Goal: find a crystal among 12 crystals that contain aluminium with a minimum direct gap of 3.369 eV ± 0.100 eV. Each candidate gets its own PBE run in CP2K 2026.2. All structures come from an earlier relaxation with PBEsol. Known mean atomic mass for all candidates:

\begin{tabular}{lr}
\hline
candidate & mean atomic mass (u) \\
\hline
Al2Ga3InP6 (P-4m2) & 47.0 \\
YAl3Ga2N6 (Cm) & 32.8 \\
ScAlO3 (R3c) & 24.0 \\
AlGa3O6 (R3) & 33.2 \\
Al3InAs4 (Cm) & 61.9 \\
Al2InAs3 (P3m1) & 65.6 \\
YAlSe3 (Imma) & 70.6 \\
AlCuO2 (P6\_3/mmc) & 30.6 \\
Al2Ga2GeO8 (Cm) & 30.3 \\
TaAlO4 (P-4m2) & 45.3 \\
AlPO4 (P-42\_1m) & 20.3 \\
GaAl3N4 (Pmn2\_1) & 25.8 \\
\hline
\end{tabular}

Among crystals that contain aluminium, a higher mean atomic mass has mostly gone with a smaller minimum direct gap in earlier results, so the search uses that as a guide.

I started with YAl3Ga2N6, which gives a minimum direct gap of 2.734 eV.

Too low. Going to a lower mean atomic mass, I picked GaAl3N4 (25.8 u), which gives 3.375 eV.

That is the one. Finished after two runs.